**Finding the share of C replaced by As that gives SiC (P6_3mc) a chosen distance to the site's neighbours**

At which share of C replaced by As does the distance to the site's neighbours of SiC (P6_3mc) reach 2.226 Å, to within 0.009 Å? We answer this with r2SCAN calculations in the unnamed plane-wave code. We can run the calculations at 0, 2.78, 6.25 and 25 %, and at no other settings.

Starting at 0 %, we get 1.886 Å. Starting from an extreme setting gave a value that is too low. That leaves settings on one side only, and the next run, with 2.78 %, gives 2.199 Å. The step helped but did not go far enough. At 25 %, further along, the result is 2.330 Å. From the last two runs, a linear estimate places the target at about 7.4 %. At 6.25 %, the nearest available setting, we obtain 2.222 Å. That is close enough to the target of 2.226 Å, and the search stops.